The goal is a crystal with a formation energy of -0.3659 eV/atom. A deviation of up to 0.0200 eV/atom is accepted. There are 11 crystals that contain tellurium to choose from. We calculate them one by one with PET-MAD-S 1.6 in UPET 0.3.1. The known mean atomic mass of the candidates is as follows.

```
candidate	mean atomic mass (u)
NaAlTe2 (I-42d)	76.29
Zn4Cd8Te4SeS7 (P1)	82.27
LiGaTe2 (P4/mmm)	82.97
ZnCd2HgTe2Se2 (Pm)	112.99
Sn5Te4S (I4/mmm)	113.60
GaIn2Te3 (Immm)	113.69
ZrCdCu2Te4 (Aem2)	105.14
In2CuAgTe4 (I-4)	113.93
CdPbTeSe (R3m)	131.55
Cd4TeSeS2 (P-4m2)	90.04
Mg4Te3S (P-4m2)	64.01
```

The choice follows a trend seen in earlier results for crystals that contain tellurium. Those with a higher mean atomic mass mostly have a higher formation energy. For Mg4Te3S, the first candidate, the formation energy is -1.1978 eV/atom. This is too low. So a crystal with a higher mean atomic mass is next: In2CuAgTe4, with a mean atomic mass of 113.93 u. It gives -0.3733 eV/atom. The crystal matches the target within the tolerance. The search ends.